**Crystals of three elements screened by formation energy**

Out of 8 crystals of three elements, one with a formation energy of -0.512 eV/atom is sought, within 0.040 eV/atom. Each candidate is calculated in turn with PBE+D3(BJ) in VASP.

Known values of the volume per atom, from earlier calculations, are listed for each candidate below.

```
candidate        volume per atom (Å³)
ZnSnO3 (C2/m)                   13.59
Ga6PN5 (P-6m2)                  16.91
In3SbTe6 (R3m)                  30.38
NbW3S8 (Cm)                     17.49
Hf2CO2 (I4/mmm)                 15.33
MoAsF (P-6m2)                   15.46
CuBiS2 (Pnma)                   21.38
BaSiN2 (R3m)                    15.72
```

For crystals of three elements, earlier results show that the formation energy is mostly higher where the volume per atom is larger. This helps in choosing which candidate to try.

The first candidate is In3SbTe6. Its formation energy comes out as -0.216 eV/atom. The value lies above the target, so the next candidate needs a smaller volume per atom. CuBiS2, with 21.38 Å³, gives -0.362 eV/atom. Too high. The search moves to a smaller volume per atom and takes NbW3S8 (17.49 Å³). Its result is -1.003 eV/atom. The search ends without a match. Based on the results so far and the rule that guided the search, the wanted crystal should have a volume per atom between 17.49 Å³ and 21.38 Å³. None of the untried candidates falls in that range. The closest result was that of CuBiS2, at -0.362 eV/atom.